Which of 11 crystals of space group Fm-3m has a formation energy of -1.5002 eV/atom, within 0.0900 eV/atom? The formation energy is calculated for one candidate at a time with PET-MAD-S 1.6 in UPET.

The mean nearest-neighbour distance of each candidate, known from earlier calculations, is listed below.

```
candidate	mean nearest-neighbour distance (Å)
K2AgWI6	3.043
Cs2AuPdF6	2.311
AlCu3	2.501
InPt7	2.812
Cs2PdCl6	2.629
K2SnBr6	2.866
Cs2KAgF6	2.376
K2AgWBr6	2.835
SnF3	2.032
Sr6BiSbN2	2.815
Cs2PdF6	2.205
```

Earlier results for crystals of space group Fm-3m show that those with a larger mean nearest-neighbour distance mostly have a higher formation energy, which guides the choice of candidates.

For K2AgWBr6, the first candidate, the formation energy comes out as -0.9815 eV/atom. To lower the result, Cs2PdCl6, with a smaller mean nearest-neighbour distance of 2.629 Å, is calculated next: -1.4648 eV/atom. This meets the target of -1.5002 eV/atom within the tolerance, so the crystal is the one looked for.